At what pressure is the change in volume per atom of SrTiN2 (P4/nmm) equal to -11.16 %, within 0.40 %? PBEsol calculations in SIESTA 5.4.2 give the answer. The search is limited to 5, 10, 15 and 20 GPa, as runs at other settings are not possible.

A run at 5 GPa yields -3.50 %.

Starting at the extreme setting left a value that is too high. Every remaining setting lies on one side. The next run uses 15 GPa and gives -8.97 %.

The last two results, joined by a straight line, hit the target at about 19.0 GPa. A run at 20 GPa, the nearest setting, gives -11.23 %.

Close enough to the target. Search finished after three runs.